I searched for the biaxial strain in the (001) plane that gives K2SnBr6 (P4/mnc) a density of 3.56 g/cm³, accepting a deviation of 0.01 g/cm³. All runs used PBE with VASP 6.6.1. Please keep in mind that only -2.4, -1.2, 0, +1.2 and +2.4 % can be computed. Intermediate settings are not accessible.

At +2.4 %, the calculation gives 3.43 g/cm³. Because stretching a crystal usually lowers its density, and the current value is too low, the appropriate next step is +1.2 %. The run there gives 3.47 g/cm³.

Drawing a straight line through the two most recent points puts the target near -1.5 %, so the next run is at -1.2 %, the closest setting available, and it yields 3.56 g/cm³. That is close enough to the target of 3.56 g/cm³, and the search concludes after three runs.

Below is a summary of every run mentioned above, listed in the order in which it was made.

| strain (%) | density (g/cm³) |
|---|---|
| 2.4 | 3.43 |
| 1.2 | 3.47 |
| -1.2 | 3.56 |